Biaxial strain in the (0001) plane required for a target minimum direct gap in BN (P6_3/mmc)

For BN (P6_3/mmc), the biaxial strain in the (0001) plane that gives a minimum direct gap of 3.36 eV within 0.01 eV is determined with non-SCC DFTB+LJ, using DFTB+. Before these calculations, the structures were relaxed with rev-vdW-DF2. Calculations can be carried out at -1.5, 0, +1.5 and +3 % and at no other settings.

At 0 %, a value of 3.40 eV is obtained in the first run. The value lies above the target. To establish the direction, a further run is made at +3 %, which gives 3.34 eV. The last two runs, joined by a straight line, point to about +2.0 %. The nearest setting that can be used is +1.5 %, where 3.37 eV is found. With this, 3.36 eV is reached within the tolerance, and no further setting is tried.